This section searches 12 crystals that contain cadmium for one with a band gap of 1.5 eV, within 0.1 eV, calculating one candidate at a time with r2SCAN in the unnamed plane-wave code.

The mean atomic mass, already known, is listed for each candidate below.

```
candidate,mean atomic mass (u)
Zn5CdS3O3 (P3m1),48.6
MgCdHg3Se5 (Imm2),113.3
In2CdO4 (spinel),58.0
Cd2HgSe3 (P3m1),110.4
AlGa2Cd3Bi3Te3 (Cm),126.1
Cd2As2O7 (C2/m),44.2
Ba4TlCdSn2 (R-3m),137.9
Mg4ZnCd2O7 (Cm),35.7
CdF2 (fluorite),50.1
Cd2SiGeAs3P (P1),72.7
CdGeAsP (R3m),72.7
Zn3CdTe4 (P-43m),102.4
```

Earlier results for crystals that contain cadmium show that those with a higher mean atomic mass mostly have a smaller band gap. This guides the choice of candidates. Starting with CdF2, the calculation gives 3.8 eV. With the value above the target, MgCdHg3Se5 is tried next for its higher mean atomic mass of 113.3 u. The result is 0.3 eV. The last two results, joined by a straight line, point to a mean atomic mass of about 91.6 u. Taking Zn3CdTe4 (102.4 u), the closest remaining, gives 1.5 eV. With this crystal found, the search is complete after three runs.